The aim is to find the share of Al replaced by Li that brings the volume per atom of CaAl2 (cubic Laves) to 26.619 Å³, within 0.300 Å³. This is done by a sequence of calculations with SevenNet-0 in SevenNet. The settings open to calculation are restricted to 0, 25, 62.5, 87.5 and 100 %.

At 62.5 %, the first run yields 24.274 Å³. The value obtained is too low. To establish which way to go, a further run is carried out at 0 %, which yields 21.494 Å³.

The direction of the last step must be reversed, and the run at 100 %, on the other side, gives 27.501 Å³. A straight line drawn through the last two points meets the target at about 85 %. The next run is carried out at the nearest available setting, 87.5 %, with the result 26.503 Å³. This is within the tolerance, and the search ends.